# Progress on finding a wanted Young's modulus among crystals of three elements

We search 15 crystals of three elements for one with a Young's modulus of 237.9 GPa, within 10.0 GPa, and calculate the Young's modulus with MACE-MPA-0 in MACE for one candidate at a time.

The table shows the volume per atom of every candidate, taken from earlier calculations.

```
candidate,volume per atom (Å³)
GePb4C3 (Amm2),21.8
MgZn5S6 (R3),20.7
VAlFe2 (Heusler),11.7
Nb2WMo2 (Fmm2),16.7
SiGeS4 (I-4),24.3
TiAl3O6 (R3),9.2
Sc3AlN4 (C2/m),10.8
Ba2MgAs2 (Cmc2_1),33.3
Ga6AsP5 (C2),21.3
Sc4Al3Cu (Im-3m),18.9
MnCd4Te5 (Imm2),36.0
Au3Pd5Sn8 (Pm),21.9
TaW2N3 (P-62m),10.1
AlGa2P3 (P3m1),20.9
Hf5CrN6 (P4/mmm),11.3
```

Among crystals of three elements, a larger volume per atom mostly goes with a lower Young's modulus, according to earlier results. The search uses this to pick candidates. First we calculate Ga6AsP5 and obtain 108.0 GPa. To bring the value up, we take VAlFe2, a crystal with a smaller volume per atom of 11.7 Å³. The result is 325.1 GPa. A linear estimate from the last two results suggests a volume per atom of roughly 15.6 Å³. The closest remaining candidate is Nb2WMo2, with 16.7 Å³, whose calculation yielded 232.2 GPa. With this result the crystal matches 237.9 GPa, and the search stops after three runs.